Calculations with SevenNet-0 in SevenNet serve to determine the share of In replaced by Sc at which MgAlInO4 (R3m) reaches a lattice parameter a of 3.307 Å, within 0.002 Å. The accessible settings are limited to 0, 33.3, 66.7 and 100 %, and no intermediate values can be run.

The search starts at 100 %, which gives 3.270 Å. With the first run at the end of the available range and its result too low, all remaining candidates lie on one side. 66.7 % is tried next and gives 3.288 Å. From a linear estimate through the last two runs, the target lies near 32 %. The run at 33.3 %, the closest available, gives 3.306 Å. This is within the tolerance of the target, and the search ends.